### Finding the pressure that gives FeCoPt (Imm2) a target lattice parameter b

This search asks at which pressure the lattice parameter b of FeCoPt (Imm2) reaches 3.5446 Å, within 0.0010 Å. PET-OMat-S calculations in UPET answer it. The data set contains runs at 0, 2, 4 and 6 GPa only.

The first run, at 0 GPa, gives 3.5743 Å. The value so far is too high. Since pressure usually shortens the lattice parameters, the search moves to 4 GPa, which gives 3.5516 Å.

The last two runs, joined by a straight line, point to about 5.2 GPa. The closest available setting, 6 GPa, gives 3.5450 Å. That matches the target of 3.5446 Å within the tolerance, and the search ends after three runs.